This example asks at which pressure the mean nearest-neighbour distance of AlBSbP (P3m1) equals 2.1290 Å, to within 0.0030 Å. We answer it by calculations in GPAW 26.7.0 with r2SCAN. Calculations are available only at the following settings: 0, 3, 6, 9 and 12 GPa.

The search begins at 12 GPa, where the result is 2.0974 Å.
The value so far is too low. Since pressure usually brings the atoms closer together, the next setting should lie on the side this indicates, so we try 6 GPa. It gives 2.1276 Å.
The result lies within the tolerance, so no further runs are needed.